For CrO3 (Ama2), the biaxial strain in the (001) plane that brings the minimum direct gap to 3.399 eV within 0.006 eV was sought through calculations with HSE06 in the unnamed plane-wave code. The geometries were taken from an earlier relaxation with PBE+D3(BJ). Only the values -3.6, -2.4, -1.2 and 0 % can be sampled in the calculations.

A first run was made at 0 % and gave 3.445 eV. Since the first run, at the outermost setting, gave too high a value, only one direction was left open. Accordingly, -2.4 % was examined next, and 3.364 eV was obtained.

A straight line through the last two runs reaches the target at about -1.4 %. The nearest available setting, -1.2 %, gave 3.402 eV. This lies within the tolerance, and the search was ended after three runs.